The question addressed here is which of 10 crystals with the half-Heusler structure that contain molybdenum has a minimum optical phonon frequency of 143.57 cm⁻¹, within 3.00 cm⁻¹. The minimum optical phonon frequency is calculated with MACE-MPA-0 in MACE 0.3.16, one candidate at a time. The known mean atomic masses of the candidates are listed in the table below.

| candidate | mean atomic mass (u) |
|---|---|
| TiCuMo | 69 |
| NiMoSi | 61 |
| TiAlMo | 57 |
| IrMoSi | 105 |
| PtMoSi | 106 |
| TiMoSi | 57 |
| PdMoSi | 77 |
| CoMoSi | 61 |
| RuMoSi | 75 |
| VMoSi | 58 |

For crystals with the half-Heusler structure that contain molybdenum, earlier results indicate that the minimum optical phonon frequency is mostly higher where the mean atomic mass is higher. The choice of the next candidate follows this. The first candidate is PdMoSi, whose minimum optical phonon frequency comes out as 218.28 cm⁻¹. With the value too high, TiAlMo is chosen next for its lower mean atomic mass of 57 u. Its result is 142.49 cm⁻¹. This crystal is therefore the one sought, and the search ends.